The question is at which pressure the density of CoCu2SiS4 (I-42m) comes to 4.363 g/cm³ to within 0.040 g/cm³. It is answered by calculations with MACE-MPA-0 in MACE. The protocol allows calculations at 0, 2.5, 5 and 10 GPa and at no intermediate or further settings.

Starting at 10 GPa, the calculation yields 4.449 g/cm³.

The current result is too high. It is known that pressure raises the density, so the search moves to 5 GPa, where the value is 4.258 g/cm³. The target of 4.363 g/cm³ falls between the results for 5 GPa and 10 GPa, which are neighbouring settings, and no available setting lies between them. Both results miss the tolerance. The better of the two is 10 GPa, with 4.449 g/cm³, and a straight-line estimate puts the target at about 7.7 GPa.